To find the share of Mo replaced by Ta at which W3Mo3B2P2 (Amm2) attains a lattice parameter b of 9.5759 Å, within 0.0400 Å, we performed a series of PBEsol calculations with VASP 6.6.1. Since runs are possible only at 0, 33.3, 66.7 and 100 %, the answer is restricted to these values.

We began at 100 %, where the calculation yields 9.4516 Å. With the first run at the edge of the range giving too low a value, the search could continue in one direction only, and the run at 66.7 % then gave 9.4627 Å. Because the value moved towards the target but fell short, we went on to 33.3 %, where the calculation yields 9.6675 Å. The target of 9.5759 Å falls between the results obtained at 33.3 % and 66.7 %, which are neighbours among the available settings. Neither result is within the tolerance, however, and the search therefore found no setting. The closest is 33.3 %, which gave 9.6675 Å, while linear interpolation puts the crossing at about 48 %.